### Which of the crystals of three elements has the wanted mean nearest-neighbour distance

Among 10 crystals of three elements, we look for a mean nearest-neighbour distance of 2.321 Å within 0.020 Å. Candidates are run one after another, with PBEsol in GPAW.

Each candidate's mean atomic mass is given here:

| candidate | structure | mean atomic mass (u) |
|---|---|---|
| NiPdSi2 | P2_1/m | 55.32 |
| MgCd2S3 | Pmn2_1 | 57.55 |
| BaPb2P2 | P-3m1 | 122.74 |
| TiCO4 | Cmmm | 20.65 |
| Fe3Co4Ni5 | P4/mmm | 58.06 |
| Sn2TeSe | C2/m | 111.00 |
| Cd3PbS4 | Pm-3m | 84.08 |
| PtMo6Si | Pm-3 | 99.86 |
| ZrSnSe4 | Cmmm | 87.64 |
| Fe2CoPd | Cmcm | 69.26 |

In crystals of three elements, a larger mean nearest-neighbour distance mostly goes with a higher mean atomic mass, according to earlier results. This guides the search.

For PtMo6Si, the first candidate, the mean nearest-neighbour distance is 2.487 Å. Since the result is too high, the next candidate has a lower mean atomic mass: Cd3PbS4, at 84.08 u, giving 2.760 Å. This breaks the rule of thumb: Cd3PbS4 lands further from the target. The mean atomic mass is only a rough guide. The search goes on. Since the result is too high, the next candidate has a lower mean atomic mass: NiPdSi2, at 55.32 u, giving 2.330 Å. This is the crystal we wanted. We stop here.